Uniaxial stress of SiO2 (rutile) as a function of strain along [001] under uniaxial stress

Calculations with PBE in Quantum ESPRESSO are carried out at several settings of strain along [001] under uniaxial stress in order to determine where the uniaxial stress of SiO2 (rutile) reaches -9.81 GPa, within 2.00 GPa. Runs can be carried out at -3, -1.5, +1.5 and +3 % only.

At +3 %, the starting point, the calculation returns 15.60 GPa. With the value too high, the relation that more stretching needs more tensile stress determines the side on which to continue. The run at +1.5 % returns 8.17 GPa. From the last two points, a linear estimate puts the target at roughly -2.1 %. Using -1.5 %, the nearest available setting, the calculation gives -9.05 GPa. The result matches the target within the tolerance, and the workflow stops after three runs.